Search over biaxial strain in the (11-20) plane for a target minimum direct gap of CdS (wurtzite)

Target: a minimum direct gap of 0.755 eV for CdS (wurtzite), within 0.006 eV. Parameter: biaxial strain in the (11-20) plane. Method: LDA in FLEUR. Geometry relaxation had been carried out with r2SCAN and was not repeated here. Only the settings 0, +0.5, +1 and +1.5 % can be run.

The search starts at 0 %, with a result of 0.878 eV.

Starting from an end setting gave a result that is too high. The search therefore proceeds in the one direction left open, to +1 %, where the result is 0.801 eV.

A straight line through the last two points meets the target at about +1.60 %, so the next run is at +1.5 %, the nearest available setting. It gives 0.759 eV.

The deviation from the target is within the tolerance, which ends the search.